Film height of WMoO6 (single layer) as a function of biaxial strain in its plane

At which biaxial strain in its plane does the film height of WMoO6 (single layer) come to 6.28 Å? The answer is found by calculations with PBE in GPAW 26.7.0. A deviation of up to 0.03 Å is accepted. Calculations are restricted to the settings -3, -1.5, 0, +1.5 and +3 %.

The first run is at 0 %. It gives 6.47 Å. This value is too high. A single run does not show which direction lowers it. A second run is therefore made at -3 %. It gives 6.87 Å. The last two results define a straight line. This line meets the target at about +1.4 %. The next run uses the nearest setting, +1.5 %, and gives 6.36 Å. The value approached the target but did not reach it. The setting is moved further, to +3 %. There the value is 6.28 Å. This value lies within the tolerance. The search is complete after four runs.

The runs described above are listed below in chronological order.

```json
[
  {"strain (%)": 0, "height (Å)": 6.47},
  {"strain (%)": -3, "height (Å)": 6.87},
  {"strain (%)": 1.5, "height (Å)": 6.36},
  {"strain (%)": 3, "height (Å)": 6.28}
]
```